Suppose we need a volume per atom of 14.672 Å³, within 0.300 Å³, and have 11 crystals of two elements to choose from. Using PET-OMat-S in UPET, we calculate the volume per atom of one candidate after another.

The mean atomic mass of every candidate is already known:

```
candidate	structure	mean atomic mass (u)
InAg3	P-3m1	109.61
Li2Ag	P6/mmm	40.58
Pd3Ir	P-3m1	127.87
Ti2W5	C2/m	144.99
ScN	P6_3/mmc	29.48
BH3	ReO3 type	3.46
MnB	Pnma	32.87
Co7Pt	Fmm2	75.95
TiAl2	P-3m1	33.94
CoSb	NiAs type	90.35
CoSi	CsCl type	43.51
```

Among crystals of two elements, a higher mean atomic mass mostly goes with a larger volume per atom, according to earlier results. This helps us choose. Starting with BH3, we get a volume per atom of 5.540 Å³. The result is below the target, so we move to a higher mean atomic mass. The crystal InAg3, at 109.61 u, gives 19.436 Å³. A straight line through the last two results puts the target at a mean atomic mass of about 73.22 u. Of the crystals left, Co7Pt (75.95 u) comes nearest, and it gives 11.538 Å³. Draw a straight line through the last two results: it reaches the target at a mean atomic mass of about 89.31 u. Among those left, CoSb with 90.35 u is nearest. Its result is 16.946 Å³. Here the search finds nothing. Going by the results and by the rule that guided the search, the mean atomic mass of the wanted crystal should lie between 75.95 u and 90.35 u. No untried candidate has a mean atomic mass in that range. Of all results, the one for CoSb came closest, at 16.946 Å³.